At which strain along [0001] under uniaxial stress does the transverse strain of Mg5ZnTe6 (P-31m) reach 0.408 %, within 0.040 %? This is answered with PET-MAD-S 1.6 calculations in UPET 0.3.1. The available settings are -2, -1, +1 and +2 %. Runs at other values are not possible.

The first run, at -1 %, gives 0.191 %. The value so far is too low. Since a crystal that is stretched in one direction usually shrinks across it, the next setting should lie on the side that corrects this, so the next run uses -2 %. It gives 0.400 %. With this, the target 0.408 % is met within the tolerance. The search is complete.